In this search, the setting that changes is the biaxial strain in its plane, and the goal is a band gap of 1.73 eV for MoBr2O2 (single layer), within 0.01 eV. All runs use rSCAN in GPAW 26.7.0. Before these calculations, each structure was relaxed with another method, PBE. The calculations can only be carried out at a fixed set of settings, namely -0.5, 0, +0.5 and +1 %.

Starting at 0 %, the calculation returns 1.56 eV. This falls short of the target. One result alone cannot tell us the direction to go, so we try +0.5 % next and get 1.65 eV. If the result changed in a straight line, the target would lie at about +0.94 %. The run at +1 %, the nearest available setting, gives 1.73 eV. That result lies within the tolerance, and the search ends here, after three runs.